Among 9 crystals of space group P-3m1, is there one whose density comes to 10.36 g/cm³, within 0.20 g/cm³? The density of each candidate is worked out in turn, using EAM in LAMMPS 22 Jul 2025. Each candidate comes with a known mean atomic mass, listed here:

```
candidate  mean atomic mass (u)
Al2Co                        38
Fe3Co2Pt                     80
Fe3Co2Pd                     65
Cu5Pt                        85
Fe3Co2Ni                     57
Ta3Cu2                      134
TiTa2Co9                     78
Fe2Pd                        73
WMo2                        125
```

Looking at earlier results for crystals of space group P-3m1, a higher mean atomic mass generally comes with a higher density. This trend, limited to crystals of space group P-3m1, shapes the search.

The first candidate is Fe3Co2Ni, with a density of 8.34 g/cm³. To bring the value up, the next choice has a higher mean atomic mass: Fe3Co2Pt, at 80 u, giving 11.59 g/cm³. Joining the last two results with a straight line gives a mean atomic mass of about 71 u for the target, and among the remaining crystals Fe2Pd (73 u) lies nearest. Its result is 9.37 g/cm³. A straight line through the last two points suggests a mean atomic mass near 76 u. Of those left, TiTa2Co9 (78 u) comes closest, and yields 10.44 g/cm³. That settles it: this is the crystal that meets the target of 10.36 g/cm³.